Which of 9 crystals with the spinel structure has a formation energy of -2.248 eV/atom, within 0.070 eV/atom? We calculate the formation energy with SevenNet-l3i5 in SevenNet, one candidate at a time.

For each candidate, the mean nearest-neighbour distance is already known from earlier calculations. The values are collected in the following table.

```
candidate  mean nearest-neighbour distance (Å)
Mg2SnO4                                  2.026
Zn2SiO4                                  1.808
Mn2CdS4                                  2.472
Cu2SnO4                                  2.051
Al2CuSe4                                 2.457
CdRh2O4                                  2.101
FeNi2S4                                  2.165
NaTi2O4                                  2.050
Zn2GeO4                                  1.900
```

Earlier results for crystals with the spinel structure show that those with a larger mean nearest-neighbour distance mostly have a higher formation energy as well. We use this to guide the choice among the candidates.

The search opens with Al2CuSe4, whose calculated formation energy is -0.648 eV/atom.

The value lies above the target, so we turn to Mg2SnO4, whose mean nearest-neighbour distance of 2.026 Å is smaller. It comes out at -2.237 eV/atom.

So this crystal is the one we were searching for, and we can stop here.